Runs with PBE in VASP are used to determine the biaxial strain in the (001) plane at which Ti4Ni3P8 (P-4m2) has a density of 5.044 g/cm³, within 0.006 g/cm³. Runs can be carried out at -2.4, -1.6, -0.8 and 0 %, and nowhere in between.

The initial calculation, at 0 %, returns 4.999 g/cm³.

At this stage the result is too low. It is known that stretching a crystal usually lowers its density, so the search moved to -0.8 %, which gave 5.041 g/cm³. The result is within the tolerance, and no further runs are needed.